The target is a formation energy of -0.8518 eV/atom for CsAuO (I4/mmm), within 0.0030 eV/atom. The setting to vary is the share of Au replaced by Ag. Each run uses PBEsol in the unnamed code. We can run the calculation at 0, 25, 50, 75 and 100 %, and at no other setting.

We start at 100 %. The result is -0.7908 eV/atom. An extreme setting was tried first. The value there is too high. Only one direction is left open. Setting 50 % is run next. It yields -0.8276 eV/atom. Draw a straight line through the last two points. It meets the target near 17 %. At 25 %, the closest setting, we get -0.8393 eV/atom. The value moved toward the target but fell short of it. We go further, to 0 %. The result is -0.8501 eV/atom. This is within the tolerance. The search ends.